At which biaxial strain in the (010) plane does the minimum optical phonon frequency of VW3 (Cmmm) reach 93 cm⁻¹, within 1 cm⁻¹? This is answered with r2SCAN calculations in the unnamed plane-wave code. Calculations can be carried out only at the following settings: 0, +0.8, +1.6 and +2.4 %.

At +1.6 %, the first run gives 90 cm⁻¹.
To find the direction, a second run is made at +2.4 %, because the first value is too low. The result is 86 cm⁻¹.
A straight line through the last two runs reaches the target at about +1.00 %. The nearest available setting is +0.8 %, which gives 95 cm⁻¹.
None of the available settings gives a result within the tolerance. The target of 93 cm⁻¹ falls between the results of the neighbouring settings +0.8 % and +1.6 %. +0.8 % is the closer of the two, with 95 cm⁻¹, and a straight line between both results meets the target at about +1.12 %.

For reference, the complete set of runs is collected here in the order they were made.

| strain (%) | min. optical phonon at Γ (cm⁻¹) |
|---|---|
| 1.6 | 90 |
| 2.4 | 86 |
| 0.8 | 95 |